Which of the sheets that contain tellurium has the wanted minimum direct gap

HSE06+D3 calculations in VASP are used to find, among 12 sheets that contain tellurium, one with a minimum direct gap of 1.59 eV. A result within 0.02 eV counts as a match. Candidates are calculated one by one. The table lists the mean nearest-neighbour distance of each candidate, taken from earlier calculations.

| candidate | form | mean nearest-neighbour distance (Å) |
|---|---|---|
| As2Te2S | parallel, Te over Te | 2.7336 |
| Bi2Te3 | single layer | 3.0822 |
| In2TeSe | 2 layers | 2.7386 |
| YSiTe3 | 3 layers | 2.5865 |
| SiSbTe3 | single layer | 2.5834 |
| Sn4TeS7 | 2 layers | 2.5896 |
| InGeTe3 | 2 layers | 2.6248 |
| ScSiTe3 | single layer | 2.5529 |
| InSiTe3 | single layer | 2.5622 |
| Sb2Te2Se | single layer | 2.9026 |
| SiTe2 | 2 layers | 2.5070 |
| GeSbTe3 | single layer | 2.6484 |

Earlier results for sheets that contain tellurium show that a larger mean nearest-neighbour distance mostly goes with a smaller minimum direct gap. This guides the choice of candidates. SiSbTe3 is calculated first. It gives 1.87 eV. Above the target. The search turns to In2TeSe, whose mean nearest-neighbour distance is 2.7386 Å, a larger value. Its result is 1.62 eV. The result is above the target. The next candidate should have a larger mean nearest-neighbour distance. Sb2Te2Se, at 2.9026 Å, gives 1.18 eV. This search ends with no crystal found. It used three runs. The wanted mean nearest-neighbour distance is expected between 2.7386 Å and 2.9026 Å, based on the results and the search rule. The candidates not yet computed all fall outside that range. The best result is 1.62 eV, obtained for In2TeSe.